The task here is to find the pressure at which NiCu2Se3 (P-6m2) has a volume per atom of 19.171 Å³, allowing 0.070 Å³ either way. The calculations use PBE in VASP 6.6.1. The settings at which I am able to carry out runs are 0, 1.5, 3, 4.5 and 6 GPa.

I begin at 0 GPa, which gives 19.983 Å³. My result is too high at this point. Since pressure lowers the volume per atom, the next setting should be 1.5 GPa. It gives 19.575 Å³. Fitting a straight line through the two latest runs, I estimate 3.0 GPa. At 3 GPa, the closest setting available, the value is 19.211 Å³. With this I have reached 19.171 Å³ within the tolerance, after three runs in all.